### Finding the pressure at which Mg (hcp) reaches a target lattice parameter a

For Mg (hcp), I determine with r2SCAN calculations in GPAW the pressure at which the lattice parameter a comes to 3.144 Å within 0.006 Å. I could only run calculations at 0, 1.5, 3 and 6 GPa, so the answer is restricted to these settings.

At 0 GPa, the first calculation yields 3.183 Å. At this point my result was too high. It is known that pressure usually shortens the lattice parameters, so the next setting I chose was 1.5 GPa, and it yielded 3.146 Å. This matches the target of 3.144 Å within the tolerance, so I stopped the search after two runs.